## Search among crystals that contain antimony for a specified Debye temperature

The aim was to find which of 11 crystals that contain antimony has a Debye temperature of 288 K to within 4 K. Candidates were calculated one after another with GPAW 26.7.0 at the r2SCAN level.

Below, the volume per atom known from earlier calculations is tabulated for each of the candidates.

```
candidate     structure  volume per atom (Å³)
VFeSb      half-Heusler                  15.9
NaLi5Sb2           P3m1                  21.4
ScPtSb     half-Heusler                  21.4
LiLuRhSb          F-43m                  17.5
Rh2Sb      antifluorite                  18.1
LiSb             P4/mmm                  21.7
AlGa3Sb4          P-43m                  28.9
In4SbAs3          P-43m                  30.0
SnSb          rock salt                  28.8
Mg3Sb        Cu3Au type                  22.4
AlGaInSb3          P3m1                  30.9
```

Earlier results for crystals that contain antimony show that those with a larger volume per atom mostly have a lower Debye temperature. This trend was used to guide the choice of candidates.

The calculation for AlGaInSb3, chosen as the first candidate, yielded 250 K. This result is too low, so a crystal with a smaller volume per atom was chosen next: AlGa3Sb4, whose volume per atom is 28.9 Å³. It gave 277 K. A straight line through the last two results put the target at a volume per atom of about 28.1 Å³. Of the candidates left, SnSb came nearest, at 28.8 Å³, and gave 228 K. The value for SnSb runs against the assumed trend and lies further from the target, which shows that more than the volume per atom is involved. Further candidates were considered. As the value was too low, Mg3Sb was taken next because of its smaller volume per atom of 22.4 Å³. A value of 288 K was obtained. With this value, the crystal sought was found, and no further candidates were examined.